# Ba2TaBiO6 (I4/m): finding the strain along [001] under uniaxial stress that gives the wanted density

We want the strain along [001] under uniaxial stress that brings the density of Ba2TaBiO6 (I4/m) to 8.289 g/cm³, give or take 0.006 g/cm³. Calculations with LDA, run in the unnamed plane-wave code, are used to find it. We can run at -1.2, 0, +1.2 and +2.4 % and at no other settings.

Starting at 0 %, the result is 8.372 g/cm³. Current result too high. Physically, stretching a crystal usually lowers its density. That points towards +2.4 %, which returns 8.292 g/cm³. Inside the tolerance, so no further runs are needed. Two runs in all.